Search for the strain along [0001] under uniaxial stress that gives Bi2TeSe2 (R-3m) the wanted extinction coefficient at 589 nm

For Bi2TeSe2 (R-3m), the strain along [0001] under uniaxial stress was sought at which the calculated extinction coefficient at 589 nm equals 1.887 within 0.010. All runs used r2SCAN+D3(BJ) (shifted to the HSEsol gap) in VASP. Runs are restricted to 0, +1.2, +2.4 and +3.6 %.

The search begins at 0 %, where the result is 2.068. The first run was made at one end of the available range, and its result was too high. Only settings on one side of it therefore remain, and the next run uses +2.4 %, which gives 1.892. With this value inside the tolerance, the search is complete.